Calculations with PBE, performed in VASP, were used to establish at which biaxial strain in the (001) plane the in-plane stress of SiGe3O8 (P2) came to 3.90 GPa within a tolerance of 0.40 GPa. Only the settings -1, -0.5, +0.5 and +1 % were accessible to the calculations.

A first calculation was carried out at +0.5 % and gave 2.14 GPa.

The current value was too low, and because more stretching needs more tensile stress, the search turned to the side this implied. At +1 % the result was 4.15 GPa. This value satisfied the tolerance set for the target, and the search finished after two runs in total.